Matching a wanted volume per atom among crystals that contain tin

Which of 13 crystals that contain tin has a volume per atom of 19.434 Å³, within 0.800 Å³? We calculate the volume per atom of one candidate at a time with PET-OMAD-S in UPET. We already know the mean atomic mass for all candidates. Here are the values.

| candidate | mean atomic mass (u) |
|---|---|
| SrCaSn (Pnma) | 82.1 |
| GeSn (P3m1) | 95.7 |
| CsRbSnI6 (F-43m) | 122.1 |
| SnSiO4 (P2_1) | 35.1 |
| ZnAu2SnSe4 (I-4) | 111.7 |
| CuAu3Sn2Sb2 (P2/m) | 141.9 |
| Be2GeSnP4 (I-4) | 41.7 |
| ZnIn2SnO6 (P-6m2) | 51.0 |
| GeSnSbCl (Amm2) | 87.1 |
| ZrTiSnPbO6 (Imm2) | 56.1 |
| LuNi2Sn (Heusler) | 102.8 |
| SnPbSeS (P2_1/m) | 109.2 |
| SiGe5Sn2 (R3m) | 78.6 |

For crystals that contain tin, earlier results link the two properties: where the mean atomic mass is higher, the volume per atom is mostly larger too. That pattern steers the search.

For LuNi2Sn, the first candidate, the calculation returns 15.751 Å³. That is too low, so we pick a crystal with a higher mean atomic mass: CsRbSnI6, with 122.1 u. It gives 42.173 Å³. A straight line through the last two results puts the target at a mean atomic mass of about 105.5 u. Of the remaining candidates, SnPbSeS comes nearest with 109.2 u, and it gives 25.994 Å³. Here the trail runs out. To reach 19.434 Å³, the crystal should have a mean atomic mass between 102.8 u and 109.2 u, judging by the results so far and the rule that steers the search. None of the remaining candidates lies in that range. The nearest result comes from LuNi2Sn, which reaches 15.751 Å³.